### Selecting from crystals that contain calcium by shear modulus

Among 11 crystals that contain calcium, we looked for a shear modulus of 15.61 GPa, within 1.00 GPa. The shear modulus was computed with PET-OMAD-S in UPET for one candidate at a time.

Earlier calculations provide the mean nearest-neighbour distance for all candidates. The table lists them.

| candidate | mean nearest-neighbour distance (Å) |
|---|---|
| CaSnB2O6 (R-3) | 1.5472 |
| SrCa2SbN (P4/mmm) | 2.6430 |
| CaMgC2N4 (C2/m) | 1.4986 |
| Ca3MgS4 (Pm-3m) | 2.7690 |
| CaMgTe4 (P2_1/c) | 2.8601 |
| SrCa2 (C2/c) | 3.9228 |
| CaZnSbF (P4/nmm) | 2.5358 |
| Ca2AsH (P4/mmm) | 2.5239 |
| CaZnC2O6 (R-3) | 1.4782 |
| CaAuAs (half-Heusler) | 2.8077 |
| CaZnW2O8 (P2) | 1.8928 |

The choice of candidates followed a trend from earlier results for crystals that contain calcium. In these, the shear modulus mostly falls as the mean nearest-neighbour distance rises.

The first candidate is CaZnC2O6. Its shear modulus is 38.03 GPa. The value is too high. The next candidate, CaZnSbF, has a larger mean nearest-neighbour distance of 2.5358 Å and gives 22.48 GPa. A linear estimate places the target near a mean nearest-neighbour distance of 3.0030 Å. The closest remaining candidate is CaMgTe4, with 2.8601 Å, which gives 13.22 GPa. A straight line through the last two results points to a mean nearest-neighbour distance near 2.7764 Å. The nearest candidate left is Ca3MgS4 (2.7690 Å), and it gives 42.25 GPa. To lower the result, we chose CaAuAs, whose mean nearest-neighbour distance is larger (2.8077 Å). This gives 15.77 GPa. This crystal meets the target of 15.61 GPa, and the search ends.